Selecting from crystals that contain arsenic by band gap

This search aims to identify, among 13 crystals that contain arsenic, one whose band gap equals 0.723 eV within 0.070 eV. The band gap of each candidate is computed individually with PBE+D3(BJ) in CP2K 2026.2. Structural relaxation had been performed separately, with PBE, before the values reported here were computed.

The mean atomic mass is already known for each candidate and is listed in the following table.

```
candidate             mean atomic mass (u)
Ag3AsSe3 (R3c)                       90.78
Al3In2As3P2 (R3m)                    59.73
Al2In3Sb3As2 (Imm2)                  91.35
Ba3AlAs3 (Cmce)                      94.82
Sn5SbAs6 (Cm)                        97.07
Ga3AsN2 (I-4m2)                      52.02
SrMg2As2 (P-3m1)                     57.21
AlGa2InSbAs3 (P3m1)                  78.47
Al3In2Sb4As (R3m)                    87.25
AlGa3In3As7 (R3m)                    78.93
Li6AsPO8 (Pm)                        17.22
Al3Ga3Sb3As2P (P31c)                 69.68
Al2AsP (P3m1)                        39.96
```

Earlier results show a trend for crystals that contain arsenic: those with a higher mean atomic mass mostly have a smaller band gap. Candidates are chosen with this in mind. For AlGa2InSbAs3, the first candidate, the result is 0.000 eV. The result lies below the target. Moving to a lower mean atomic mass, the next candidate is Al3Ga3Sb3As2P (69.68 u), which gives 0.155 eV. The straight line defined by the two most recent results reaches the target at a mean atomic mass near 37.47 u. Accordingly, Al2AsP is calculated next, its mean atomic mass of 39.96 u being the closest among those left. The result is 1.713 eV. Joining the last two results by a straight line places the target near a mean atomic mass of 58.84 u. Among the candidates left, Al3In2As3P2 (59.73 u) is the closest, and its calculation yields 0.716 eV. This lies within the tolerance, and the crystal is accordingly the one being looked for.